## Matching a target formation energy within crystals of space group Cmmm

Goal: among 10 crystals of space group Cmmm, find one whose formation energy is -2.840 eV/atom, allowing 0.080 eV/atom either way. We run SevenNet-l3i5 in SevenNet for one candidate at a time. We start from the mean nearest-neighbour distance of the candidates, which earlier calculations have already provided.

```
candidate    mean nearest-neighbour distance (Å)
Zn3SnS4                                     2.58
Ta2O5                                       1.95
In4SbAs3                                    2.88
Ir3RuO8                                     1.98
Fe2Ni                                       2.43
RuWMoB2                                     2.16
HfTi2Pb3Se9                                 2.62
Sc3InN4                                     2.27
Cu5AgPt2                                    2.63
TiSO                                        2.12
```

To choose among the candidates, we lean on earlier results for crystals of space group Cmmm. In those, a larger mean nearest-neighbour distance mostly came with a higher formation energy.

1. The first candidate, Zn3SnS4, gives -0.444 eV/atom.
2. That is too high. The next candidate, Ta2O5, has a smaller mean nearest-neighbour distance (1.95 Å) and gives -2.841 eV/atom.

With -2.841 eV/atom, Ta2O5 is within range of -2.840 eV/atom. The search needed two runs.